Using PBE in CP2K, we search for the thickness of a film with (001) faces at which the band gap of SrO (rock salt) comes to 2.497 eV, allowing a deviation of 0.008 eV. Our calculations admit no settings other than 7.8, 10.4, 13 and 15.6 Å.

We begin at 10.4 Å and obtain 2.571 eV. Too high a value and only one run leave the direction open. A second calculation at 13 Å returns 2.627 eV.

The last step goes the wrong way, so we turn to 7.8 Å, on the other side. It gives 2.495 eV. This lies within the tolerance, and the search ends after three runs.